**Finding the pressure at which Al (fcc) reaches a target Drude plasma energy**

At what pressure is the Drude plasma energy of Al (fcc) 12.361 eV, to within 0.004 eV? We find out with r2SCAN calculations in the unnamed code. Runs are possible only at 0, 3, 6, 9 and 12 GPa.

We start at 6 GPa and get 12.391 eV. This exceeds the target, but one result cannot say which way to move. A second run at 9 GPa gives 12.423 eV. By a straight line through the two latest runs, the target falls at about 3.2 GPa. The closest setting, 3 GPa, yields 12.361 eV. This meets the target of 12.361 eV within the tolerance, and the search stops.

The following table gives every run, in the order it was made.

```
pressure (GPa)	Drude plasma energy (eV)
6	12.391
9	12.423
3	12.361
```